Calculations with r2SCAN+D3(BJ) in the unnamed code were used to find the pressure at which HgH3CSO3 (C2/c) has a lattice parameter a of 14.097 Å, within 0.020 Å. The settings at which runs are possible are limited to 0, 1.5, 3, 4.5 and 6 GPa.

A first run was made at 0 GPa and gave 14.538 Å. Because the result so far was too high and pressure usually shortens the lattice parameters, 1.5 GPa was chosen next. It gave 14.383 Å. A straight line through the last two results gives about 4.3 GPa for the target. The nearest available setting is 4.5 GPa, which gave 14.154 Å. The last step went the right way but not far enough, so 6 GPa, further on, was run next. It gave 14.083 Å. With this result the target of 14.097 Å is reached within the tolerance, and the search was ended after four runs.